The aim was to find the pressure at which WMoSe2S2 (P-6m2) has a minimum direct gap of 0.96 eV, to within 0.01 eV, using PBE+D3(BJ) calculations in VASP 6.6.1. Calculations are available only at 0, 2, 4, 6 and 8 GPa, so the answer is limited to these settings.

A first calculation at 2 GPa yields 0.78 eV. That falls short of the target. To learn which way to move, we ran a second calculation at 4 GPa, with a result of 0.86 eV. A linear estimate from the last two runs points to about 6.5 GPa. We used 6 GPa, as near to this as possible, and found 0.93 eV. The last step helped but did not go far enough, so 8 GPa, further along, came next and gave 1.00 eV. None of the available settings gives a result within the tolerance of the target. The target, 0.96 eV, sits between the results at the adjacent settings 6 GPa and 8 GPa. The closer one is 6 GPa, at 0.93 eV, and linear interpolation places the target at roughly 6.9 GPa.